### Screening crystals that contain bismuth for a target minimum direct gap

Aim: among 12 crystals that contain bismuth, find one with a minimum direct gap of 1.2 eV, within 0.1 eV. Candidates are calculated one by one with r2SCAN+D3(BJ) in VASP. Earlier calculations give the following mean nearest-neighbour distance for the candidates.

```
candidate    structure  mean nearest-neighbour distance (Å)
Bi3SbTe6            Pm                                 3.06
BiIO              Pnma                                 2.51
BiSbTe3           C2/m                                 3.04
Bi2Te2O         P4/nmm                                 2.72
Bi5Sb3Se12          Pm                                 2.73
Ge3Bi2O9        P6_3/m                                 1.80
Bi2BrClO2         P4mm                                 2.58
Bi2Sb2Te5S          Cm                                 2.95
Bi6Te3Se4S2        P-1                                 2.87
BiSb3Te4Se2         Cm                                 2.98
Bi3SbTe3Se3         Cm                                 2.92
BiSBr             Pnma                                 2.75
```

For crystals that contain bismuth, mean nearest-neighbour distance and minimum direct gap have mostly moved in opposite directions in earlier results: a larger mean nearest-neighbour distance, a smaller minimum direct gap. Candidates are picked accordingly.

First candidate: Ge3Bi2O9, with a minimum direct gap of 3.6 eV. Since the value is above the target, BiIO follows, with its larger mean nearest-neighbour distance of 2.51 Å. It gives 2.5 eV. A larger mean nearest-neighbour distance should lower the result. Candidate Bi3SbTe3Se3 (2.92 Å) gives 0.4 eV. From a linear estimate the target lies at a mean nearest-neighbour distance of about 2.76 Å. BiSBr, with 2.75 Å, comes nearest of those left and gives 2.4 eV. The last two results, joined by a straight line, place the target near a mean nearest-neighbour distance of 2.85 Å. Of the remaining candidates, Bi6Te3Se4S2 (2.87 Å) is closest. Result 1.2 eV. That matches the target within tolerance. The search ends with this crystal.